The aim is to find the strain along [0001] under uniaxial stress at which HfTi2CN2 (P3m1) has a density of 8.37 g/cm³ to within 0.01 g/cm³, using PET-OMAD-S in UPET. We can carry out calculations at 0, +1, +2 and +3 %, and at no other settings.

At 0 % the result is 8.49 g/cm³. Because stretching a crystal usually lowers its density, a result that is too high calls for a move towards +1 %. That run gives 8.45 g/cm³. A straight line through the last two runs reaches the target at about +3.0 %. The nearest available setting is +3 %, which gives 8.37 g/cm³. That falls within the tolerance, which ends the search after three runs.